Among 14 crystals of space group I422 that contain fluorine, I searched for one with a lattice parameter a of 5.55 Å, within 0.02 Å. The calculations used PBE+U in VASP 6.6.1, one candidate per run. Below is the mean atomic mass of each candidate, known before the search.

<table>
<tr><th>candidate</th><th>mean atomic mass (u)</th></tr>
<tr><td>LiHoMn2F8</td><td>36</td></tr>
<tr><td>CaCr2F8</td><td>27</td></tr>
<tr><td>LiLaNi2F8</td><td>35</td></tr>
<tr><td>NaLaCo2F8</td><td>36</td></tr>
<tr><td>SrMn2F8</td><td>32</td></tr>
<tr><td>CaNi2F8</td><td>28</td></tr>
<tr><td>BaMn2F8</td><td>36</td></tr>
<tr><td>KLuCo2F8</td><td>40</td></tr>
<tr><td>BaFe2F8</td><td>36</td></tr>
<tr><td>CdFe2F8</td><td>34</td></tr>
<tr><td>MgNi2F8</td><td>27</td></tr>
<tr><td>CaFe2F8</td><td>28</td></tr>
<tr><td>NaNi2BiF8</td><td>42</td></tr>
<tr><td>KLuMn2F8</td><td>40</td></tr>
</table>

Earlier results tell us something about crystals of space group I422 that contain fluorine. When the mean atomic mass is higher, the lattice parameter a is mostly larger too. I relied on that.

The first candidate is KLuMn2F8. Its lattice parameter a comes out as 5.71 Å.

The value is too high. Next came NaLaCo2F8, with a lower mean atomic mass of 36 u. That gives 5.54 Å.

This is the one. The search among the crystals stops here.